# Targeting a given formation energy within crystals of space group P-3m1

The search covers 10 crystals of space group P-3m1, with the aim of finding a formation energy of −1.0157 eV/atom (tolerance 0.0800 eV/atom). Candidates were calculated one after another with RPA@r2SCAN in VASP. All crystal structures were relaxed beforehand with HSE06. The mean atomic mass of each candidate, known beforehand, is listed below.

```
candidate	mean atomic mass (u)
Y2O3	45
CaCu2Se2	65
CaMg2Se3	54
Bi2O3	93
CaMg2S3	31
Sr2MgS3	49
MgPb2S3	89
Ca2MgO3	25
NaLi3C2O6	14
CaCu2S2	46
```

Within crystals of space group P-3m1, earlier results link a higher mean atomic mass to a higher formation energy in most cases. The candidates were chosen on this basis. The search starts with CaCu2S2, which gives −1.1822 eV/atom. The result is too low. The next candidate, Sr2MgS3, has a higher mean atomic mass (49 u) and gives −2.2404 eV/atom. The result for Sr2MgS3 moved away from the target, contrary to the rule of thumb, so the mean atomic mass alone does not determine the outcome. The search was continued. Since the value falls short of the target, MgPb2S3 was taken next because of its higher mean atomic mass of 89 u. The result is −1.0172 eV/atom. This crystal is the one sought, and the search ends after three runs.